Which of these 10 crystals that contain phosphorus has a shear modulus of 29.24 GPa, within 1.00 GPa? The shear modulus is calculated with SevenNet-0 in SevenNet 0.13.0, one candidate at a time. The formation energy of each candidate comes from earlier calculations and is collected in the following table.

| candidate | structure | formation energy (eV/atom) |
|---|---|---|
| Ga5Sb2AsP2 | Cm | −0.2642 |
| Si2P2S | Cmc2_1 | −0.3127 |
| In6As5P | Cm | −0.2253 |
| ScMnNi2P2 | Pmn2_1 | −0.9004 |
| Y3InP2N2 | P4/mmm | −0.9611 |
| Ca3PF3 | Pm-3m | −2.6289 |
| Al3GaIn6P10 | C2 | −0.3516 |
| Ta2V2Si4AsP3 | I4mm | −0.5189 |
| Al3InSb2P2 | R3m | −0.2769 |
| AlGaSbP | P3m1 | −0.3039 |

The choice here is guided by earlier results for crystals that contain phosphorus, where a higher formation energy has mostly come with a lower shear modulus.

1. The first crystal calculated is ScMnNi2P2. Its shear modulus is 52.02 GPa.
2. That is too high, so the next candidate has a higher formation energy: In6As5P, with −0.2253 eV/atom. It gives 18.05 GPa.
3. A linear estimate based on the last two results gives a formation energy of about −0.4477 eV/atom. Since Ta2V2Si4AsP3 is nearest among those left, at −0.5189 eV/atom, it is calculated next and gives 38.62 GPa.
4. From a straight line through the last two points, the target corresponds to a formation energy of roughly −0.3850 eV/atom. Among the remaining crystals, Al3GaIn6P10 with −0.3516 eV/atom comes closest. It gives 29.17 GPa.

That is close enough to 29.24 GPa, which makes this the crystal the search was after.